Screening crystals that contain lead by maximum zone-centre phonon frequency without LO shift

This search looks for a crystal among 15 crystals that contain lead whose maximum zone-centre phonon frequency without LO shift comes to 187.81 cm⁻¹, to within 30.00 cm⁻¹. Each is calculated in turn with r2SCAN in the unnamed plane-wave code. Earlier calculations supply volume per atom for all candidates, listed below.

```
candidate   structure  volume per atom (Å³)
Cd2PbSe2S       I-4m2                30.869
Mg2PbTe2Se         Cm                34.267
SrTiSnPbO6       Pmm2                12.992
Al7Pb          P4/mmm                18.174
MgBePb2As4        I-4                26.130
CsPbBr3          Pnma                38.478
CaLiPb          P-6m2                25.802
K2PbAs2          Ibam                35.536
CaTi2PbO6       I-42m                11.706
PbF2             Pnma                15.963
Cu2HgPbTe4      I-42m                31.151
SrSn2PbO6       Fm-3m                13.463
Hf2SnPbO6        Amm2                14.307
SrSn2PbO6      P4/mmm                13.461
BaTi2PbO6        Pmm2                12.977
```

Earlier results for crystals that contain lead show that a larger volume per atom mostly comes with a lower maximum zone-centre phonon frequency without LO shift. This guides the choice of candidate.

1. Starting point BaTi2PbO6, result 688.37 cm⁻¹.
2. This is too high, so a crystal with a larger volume per atom comes next: Cu2HgPbTe4, whose volume per atom is 31.151 Å³. It gives 162.45 cm⁻¹.

The result is close enough to 187.81 cm⁻¹, so this crystal is the one. Search finished.